We want to know at which strain along [0001] under uniaxial stress the transverse strain of Li2Mg4CoAu (R-3m) reaches 0.181 %, within 0.040 %. We answer this with MACE-MPA-0 calculations in MACE 0.3.16. Runs are available at -2.4, -1.2, +1.2 and +2.4 % and at no other settings.

We begin at +1.2 % and obtain −0.187 %.

The value obtained so far is too low. Since a crystal that is stretched in one direction usually shrinks across it, the next run uses −2.4 %, which gives 0.368 %.

The linear estimate from the last two runs is about −1.2 %. The nearest setting we can use is −1.2 %, and it gives 0.185 %.

The result is close enough to the target of 0.181 %, and no further runs are needed.